NbWSe4 (P-6m2): setting the volume per atom by changing the biaxial strain in the (0001) plane

For NbWSe4 (P-6m2), the biaxial strain in the (0001) plane is changed until the volume per atom is 21.7 Å³, within 0.1 Å³. All runs are done with PBE+D3(BJ) in VASP. Only the values 0, +1.2, +2.4 and +3.6 % can be sampled in the calculations.

The first run, at 0 %, gives 20.5 Å³.

The value is too low at this point. We moved to +1.2 %, since stretching a crystal usually gives it more volume. The new value is 20.9 Å³.

The last two runs, joined by a straight line, point to about +3.6 %. At +3.6 %, the nearest available setting, the result is 21.7 Å³.

This value is close enough to the target. The search is complete after three runs.